**Finding the biaxial strain in the (100) plane that gives NiCu2Ru (Cm) a chosen strain normal to the plane**

I tried to determine the biaxial strain in the (100) plane at which NiCu2Ru (Cm) reaches a strain normal to the plane of 0.86 %, allowing a deviation of 0.20 %. All runs were done with PBE in the unnamed plane-wave code. My calculations are limited to the settings -2, -1, +1 and +2 %.

At −2 %, where I began, the value came out as 1.51 %. Because a crystal that is stretched in a plane usually gets thinner across it, and my value was too high, I tried +1 % next and obtained −0.74 %.

A linear estimate from the last two runs put the target at about −1.1 %. I could not use that value exactly, so I ran −1 % instead and obtained 0.75 %. That is close enough to the target of 0.86 %, and the search ended after three runs.

All of the runs from this section are summarised below in the order they were made.

```
strain (%)	normal strain (%)
-2	1.51
1	-0.74
-1	0.75
```